# Biaxial strain in the (0001) plane as a route to a target density in MnGaPt (P6_3/mmc)

Which biaxial strain in the (0001) plane gives MnGaPt (P6_3/mmc) a density of 12.95 g/cm³, within 0.02 g/cm³, is determined here by calculations with LDA in VASP. Runs could be performed at -2.4, -1.6, -0.8 and 0 % and at no other settings.

To begin with, a run at 0 % gives 12.90 g/cm³. Here the value was too low, and stretching a crystal usually lowers its density. The next setting chosen on that basis was −0.8 %, giving 13.02 g/cm³. For the neighbouring settings −0.8 % and 0 %, the results fall on either side of 12.95 g/cm³ and both lie outside the tolerance. 0 % is the closer, with 12.90 g/cm³. A straight line between the two results meets the target at about −0.33 %.